Setting the volume per atom of NiGe2 (Cmce) by biaxial strain in the (001) plane

At what biaxial strain in the (001) plane does the volume per atom of NiGe2 (Cmce) reach 14.91 Å³, within 0.04 Å³? Calculations with PBEsol in GPAW answer this. Only -2, -1, 0, +1 and +2 % are open to calculation.

The first setting tried is +2 %. It yields 15.10 Å³.
The result is too high, and stretching a crystal usually gives it more volume. So 0 % is the next setting. It yields 14.70 Å³.
Assuming a straight line through the last two runs, the target falls at about +1.1 %. The nearest setting, +1 %, gives 14.90 Å³.
This is within the tolerance. The search ends.